The search looked for an in-plane Young's modulus of 91 N/m, within 4 N/m, among 11 single layers. Each candidate was calculated in turn in CP2K at the LDA level.

The following table lists the mean nearest-neighbour distance of every candidate, as obtained in earlier calculations.

| candidate | mean nearest-neighbour distance (Å) |
|---|---|
| ZnCdBr4 | 2.62 |
| CuO | 1.92 |
| CdCl2 | 2.62 |
| Ga2TeSe | 2.48 |
| MoSe2 | 2.51 |
| BP | 1.83 |
| AlBP2 | 1.95 |
| ZnHgBr4 | 2.63 |
| GeBi2Te3Se | 2.95 |
| Al3BN4 | 1.61 |
| SnSe | 2.66 |

In earlier results for single layers, those with a larger mean nearest-neighbour distance tended to have a lower in-plane Young's modulus. Candidates were chosen with this in mind.

The first candidate was Ga2TeSe, whose in-plane Young's modulus came out as 69 N/m. The result was too low, so a crystal with a smaller mean nearest-neighbour distance was taken next: AlBP2, whose mean nearest-neighbour distance is 1.95 Å. It gave 86 N/m. From the last two results, a straight line gave a mean nearest-neighbour distance of about 1.79 Å for the target. BP, at 1.83 Å, was the nearest remaining crystal and gave 141 N/m. The straight line through the last two points reached the target at a mean nearest-neighbour distance near 1.94 Å. The next candidate was therefore CuO, whose mean nearest-neighbour distance is 1.92 Å. It gave 89 N/m. The crystal therefore met the requirement, and the search stopped here.